Target ionisation energy: a search among films with (110) faces

Target: an ionisation energy of 5.80 eV, within 0.10 eV, among 12 films with (110) faces. Candidates are calculated sequentially with SCAN in GPAW 26.7.0. The crystal structures were relaxed beforehand with PBE. For reference, the table below lists the band gap of every candidate, taken from earlier calculations.

```
candidate       crystal structure                     film  band gap (eV)
InP(110)              zinc blende                   10.5 Å            1.3
InAs(110)                       –  13 Å, As at the surface            0.7
In3SbAs2(110)                   –  13 Å, Sb at the surface            0.4
AlAs(110)             zinc blende                    6.1 Å            0.5
Ga5Bi2Sb3(110)                  –  11 Å, Bi at the surface            0.3
Si(110)                   diamond          5.8 Å, H-capped            1.8
BaPbCl4(110)                    –  10 Å, Pb at the surface            3.9
LiInTe2(110)                I-42d                   11.5 Å            1.9
BP(110)               zinc blende                    9.6 Å            0.8
ScAlN2(110)                P4/mmm                    4.3 Å            1.4
LiAgF2(110)                Pmn2_1                    8.5 Å            2.0
CdS(110)              zinc blende                   18.8 Å            1.6
```

The choice of candidate is guided by earlier results for films with (110) faces: in these, the band gap and ionisation energy mostly rise together, so a larger band gap points to a higher ionisation energy. We begin with InAs(110), which gives 5.05 eV. As the value falls short of the target, a crystal with a larger band gap is chosen next. This is ScAlN2(110), at 1.4 eV, and the result is 3.70 eV. Unexpectedly, ScAlN2(110) moves the result away from the target, indicating that more than the band gap is at work. Further candidates are therefore calculated. Since the value is too low, BaPbCl4(110) is tried next because of its larger band gap of 3.9 eV. Its result is 7.17 eV. Too high. The next choice is LiAgF2(110), whose band gap of 2.0 eV is smaller, and it yields 6.71 eV. Since the value is too high, Si(110) is tried next because of its smaller band gap of 1.8 eV. Its result is 5.10 eV. The last result is short of the target, so the search moves to LiInTe2(110), which has a larger band gap (1.9 eV). It returns 5.86 eV. The value is close enough to 5.80 eV, so this is the crystal required.